The question addressed by these PBEsol calculations in VASP 6.6.1 is at which biaxial strain in the (001) plane the volume per atom of K2TaNbO6 (P4/mmm) equals 12.681 Å³, within a tolerance of 0.030 Å³. Only the settings -1, 0, +1 and +2 % were available for the runs.

We start at +2 %, where the calculation yields 13.109 Å³. At this point the result is too high. It is known that stretching a crystal usually gives it more volume. This points the search toward +1 %, where the value is 12.894 Å³. From the last two runs, a linear estimate puts the target at about 0.0 %. The closest setting available is 0 %, and there the result is 12.687 Å³. The result lies within the tolerance, and the search is complete after three runs.